The transverse strain of SrWO4 (I4_1/a) should come to 0.945 %, within 0.090 %. Runs with r2SCAN in VASP 6.6.1 search for the strain along [110] under uniaxial stress that gives it. We can run at -3, -1.5, +1.5 and +3 % only.

First run at +3 %: −0.863 %. The current result is too low. This points to −1.5 %, because a crystal that is stretched in one direction usually shrinks across it, and the run at −1.5 % gives 0.471 %. Drawing a straight line through the last two results puts the target near −3.1 %. The closest available setting is −3 %, which gives 0.932 %. The target, 0.945 %, is reached within tolerance, so the search ends here after three runs.